### Finding the biaxial strain in the (001) plane that gives ZrSi (Pnma) a chosen in-plane stress

Our task is to find the biaxial strain in the (001) plane at which ZrSi (Pnma) has an in-plane stress of -5.1 GPa, within 1.0 GPa. Calculations with PBEsol, run in SIESTA, will answer it. Only the settings -3, -1.5, +1.5 and +3 % are open to calculation, and no values in between can be tried.

We begin at +1.5 % and obtain 4.6 GPa.

So far the value is too high. Physics gives a clear hint here: more stretching needs more tensile stress. Following that hint, we move to -1.5 % and obtain -5.3 GPa. This is within the tolerance, and the search ends here after two runs.